Setting the lattice parameter a of ZnPbSeS (P4/mmm) through control of pressure

The question addressed here is at which pressure the lattice parameter a of ZnPbSeS (P4/mmm) equals 3.908 Å to within 0.005 Å. Calculations with PBEsol in Quantum ESPRESSO 7.5 are used to answer it. The available runs are restricted to the settings 0, 2, 4 and 6 GPa.

A first calculation at 0 GPa gives 3.944 Å. As the current value is too high and pressure usually shortens the lattice parameters, the search moves to 4 GPa. The result there is 3.878 Å.

From the last two runs, a linear estimate puts the target at approximately 2.2 GPa. The next run is therefore at 2 GPa, the nearest setting available, and gives 3.909 Å. The value is within the tolerance of the target, so the search stops here, after three runs in total.